To find a maximum atomic spin moment of 2.7 μB, within 0.2 μB, among 10 crystals of space group Cmcm, we evaluate the candidates one at a time with PBE+U in VASP.

Previous calculations fix the volume per atom of every candidate. The table below gathers these results.

```
candidate  volume per atom (Å³)
BaMnGe2O7                  15.0
Eu2Al9Ir3                  17.6
CaCrSi2O7                  12.6
K3CoPdO4                   17.8
EuNi5As3                   15.1
Gd2Zn9Co3                  16.0
BaGdCuSe3                  26.7
Eu5Zn2Ga7                  24.1
NiWO3F2                    13.2
Rb3FePdO4                  20.4
```

The search draws on a trend among crystals of space group Cmcm: in earlier results, those with a larger volume per atom mostly show a larger maximum atomic spin moment.

First in line is Rb3FePdO4, with a calculated maximum atomic spin moment of 4.2 μB. Too high, so we pick a crystal with a smaller volume per atom. The choice is Eu2Al9Ir3, at 17.6 Å³, which gives 6.7 μB. Contrary to the rule of thumb, Eu2Al9Ir3 takes the result further from the target. The volume per atom evidently does not decide everything, and we continue. To bring the result down, the next candidate is CaCrSi2O7, whose volume per atom of 12.6 Å³ is smaller. It gives 2.1 μB. A linear estimate calls for a volume per atom of about 13.3 Å³. The nearest candidate still untried is NiWO3F2, at 13.2 Å³, and its result is 1.8 μB. The result for NiWO3F2 moves away from the target, against the rule of thumb, so the volume per atom is not all that matters. The search goes on. Since the value is too low, the search moves to BaMnGe2O7, whose volume per atom is larger at 15.0 Å³. Its result is 2.8 μB. This crystal is the one the search looks for, so the search ends.